Using r2SCAN in VASP 6.6.1, I look for the biaxial strain in the (0001) plane at which LaAgSO (P3m1) reaches a band gap of 0.187 eV, within 0.010 eV. The crystal structures were relaxed beforehand with PBE. Runs are available at -1.6, -0.8, 0, +0.8 and +1.6 % and at no other settings.

Run one, at 0 %: 0.319 eV. That is too high, and one run does not show which way to go, so I try +0.8 %. It gives 0.382 eV. A linear estimate from the two latest runs gives about −1.68 %. The closest setting I can use is −1.6 %. It gives 0.182 eV. It matches the target of 0.187 eV within the tolerance. Search complete.